# Picking one of the films that contain lithium by its ionisation energy

The goal is an ionisation energy of 6.32 eV, within 0.10 eV, among 13 films that contain lithium. The candidates are calculated one by one with PBEsol in the unnamed plane-wave code. From previous calculations we already know the band gap of each candidate. These values are listed here.

```
candidate           crystal structure                     film  band gap (eV)
Li2HIO(001)                      Pnma                    6.5 Å            4.0
Li2VAlO4(100)                    Pmmn                    6.0 Å            0.2
NaLiCl2(11-20)                   R-3m                    7.5 Å            4.8
LiTaO3(11-20)                     R3c                    5.1 Å            3.9
Li2ScInO4(100)                  I-4m2                   10.6 Å            2.6
NaLiAl2Se4(010)                C222_1                    9.6 Å            1.1
LiCuBrCl(11-20)                  P3m1                    3.9 Å            2.5
Li3Al2GaO6(010)                  C2/m                    8.5 Å            3.4
Li3AlGa2Se3S3(010)                 Cm                    5.5 Å            1.5
Li3Cu2Br5(001)                      –  14 Å, Cu at the surface            0.8
Li4HN(110)                     I4_1/a                    6.8 Å            1.8
LiGe2N3(110)                   Cmc2_1                    4.8 Å            2.2
Li2BrCl(11-20)                   P3m1                   12.0 Å            5.2
```

Among films that contain lithium, a larger band gap has mostly gone together with a higher ionisation energy in earlier results. We use this to choose the next candidate.

The search begins with Li3Cu2Br5(001), at 4.86 eV.

Below target. A candidate with a larger band gap is taken: Li2ScInO4(100), band gap = 2.6 eV, giving 5.33 eV.

Below target. The next choice is LiTaO3(11-20), with a larger band gap of 3.9 eV. Its result is 6.35 eV.

This crystal therefore fulfils the search, which ends after three runs.